Using PET-OMat-S in UPET, we determined the biaxial strain in the (0001) plane required for the density of WMo3N4 (P3m1) to equal 10.68 g/cm³ within 0.02 g/cm³. Runs are available at -1.6, -0.8, 0, +0.8 and +1.6 % and at no other settings.

The first run was performed at -1.6 % and gave 11.05 g/cm³. The next setting, -0.8 %, was selected on physical grounds: the value so far was too high, and stretching a crystal usually lowers its density. This run gave 10.93 g/cm³. From a linear estimate through the last two runs, the target should be reached at roughly +0.87 %. At +0.8 %, the closest accessible setting, the value was 10.68 g/cm³. With this value inside the tolerance, the search was concluded.